Biaxial strain in the (0001) plane and the strain normal to the plane of In2AsP (R3m)

The task is to find the biaxial strain in the (0001) plane that brings the strain normal to the plane of In2AsP (R3m) to -1.3 %. A deviation of up to 0.1 % is accepted. We use MACE-MPA-0 in MACE 0.3.16. The available settings are -2, -1, +1 and +2 %. No others can be used.

The search begins at +1 %, with a result of -0.7 %. The value so far is too high. It is known that a crystal that is stretched in a plane usually gets thinner across it. The next run therefore used +2 % and gave -1.4 %. This is close enough to the target of -1.3 %. The search stops here.